At which thickness of a film with (100) faces does the minimum direct gap of Li3AgBrCl3 (I4mm) come to 3.461 eV, within 0.005 eV? Calculations with PBEsol in SIESTA answer this. Before these calculations, all structures had been relaxed with PBE. The accessible settings are limited to 5.2, 7.8, 10.3 and 12.9 Å.

The search starts at 12.9 Å, which gives 3.407 eV.

Result of the first run, made at an extreme setting: too low. This leaves settings on one side only. 7.8 Å is run next and gives 3.462 eV. The target of 3.461 eV is met within tolerance, and the search stops here.